We are looking for a crystal with an elastic constant C11 of 85.0 GPa, give or take 10.0 GPa, among 13 crystals that contain chromium. Each candidate is calculated in turn with PET-OMat-S, using UPET.

From earlier work, the formation energy of each candidate is as follows.

<table>
<tr><th>candidate</th><th>formation energy (eV/atom)</th></tr>
<tr><td>TaNbCr2C2 (P3m1)</td><td>-0.2463</td></tr>
<tr><td>CrCuTe2 (P-3m1)</td><td>-0.0859</td></tr>
<tr><td>Zn2CrFe (P4/mmm)</td><td>0.2061</td></tr>
<tr><td>Cr3Si (Fm-3m)</td><td>-0.1685</td></tr>
<tr><td>CrAuTe2 (P-3m1)</td><td>-0.0516</td></tr>
<tr><td>Cr2Pt2SnSb (R3m)</td><td>-0.1504</td></tr>
<tr><td>NbCrW2AsP (P4mm)</td><td>-0.1336</td></tr>
<tr><td>CrCuS2 (R-3m)</td><td>-0.5037</td></tr>
<tr><td>MnCrP2 (P-3m1)</td><td>-0.4989</td></tr>
<tr><td>TiCr3N4 (Pm-3m)</td><td>-0.7761</td></tr>
<tr><td>Cr4WMo3N8 (P-3m1)</td><td>-0.4898</td></tr>
<tr><td>Ta2CrMoP4 (P3m1)</td><td>-0.7234</td></tr>
<tr><td>TaCr3CN3 (P3m1)</td><td>-0.4810</td></tr>
</table>

Previous results suggest that, for crystals that contain chromium, the elastic constant C11 is mostly lower where the formation energy is higher. Candidates are picked with this in mind.

The calculation for Cr2Pt2SnSb, the first candidate, gives 155.1 GPa.

As the result is above the target, the next candidate should have a higher formation energy. CrAuTe2, at -0.0516 eV/atom, comes out at 86.7 GPa.

This crystal meets the target of 85.0 GPa, so no further candidates need checking.